The aim is to find the pressure at which the lattice parameter a of Zn3AlInO6 (R3m) reaches 3.3019 Å, within 0.0040 Å. Calculations with PET-OMat-S in UPET 0.3.1 answer this. The set of possible settings was limited to 0, 2.5, 5, 7.5 and 10 GPa.

We begin at 10 GPa. The result is 3.2680 Å. The value obtained so far is too low. Since pressure usually shortens the lattice parameters, the search moves to 7.5 GPa. This run gives 3.2839 Å. A linear estimate from the last two points puts the target near 4.7 GPa. We run at 5 GPa, the closest setting available. The result is 3.3016 Å. This value meets the target of 3.3019 Å within the tolerance. The search is complete.